For Mo2TeSe3 (Imm2), the biaxial strain in the (010) plane is sought at which the volume per atom comes to 21.06 Å³ (within 0.09 Å³). Calculations with MACE-MPA-0+D3(BJ) in MACE 0.3.16 were used for this. Only a fixed set of settings can be used for the runs, namely -3, -1.5, 0, +1.5 and +3 %.

The first run, at 0 %, gives 21.45 Å³. The value so far is too high. Since stretching a crystal usually gives it more volume, the next run uses -1.5 %, which gives 21.00 Å³.

With this, the tolerance is satisfied and the search was stopped. Interpolating between the runs, a value of exactly 21.06 Å³ is estimated at about -1.30 %.